Searching over strain along [001] under uniaxial stress for a target volume per atom in In6AsP5 (Cm)

For In6AsP5 (Cm) I wanted the strain along [001] under uniaxial stress at which the volume per atom reaches 25.48 Å³, within 0.02 Å³. I searched for it with PBEsol calculations in GPAW. The settings are limited to -2, -1, 0, +1 and +2 %, so any run has to use one of them.

My first run was at +1 %. It gave 25.82 Å³.

The current value is too high. Stretching a crystal usually gives it more volume, so I chose -1 % as the next setting. It gave 25.60 Å³.

The last two runs put the target at about -2.1 % on a straight line. At -2 %, the nearest available setting, I got 25.49 Å³.

With 25.49 Å³ at -2 %, the target of 25.48 Å³ is met. The search took three runs.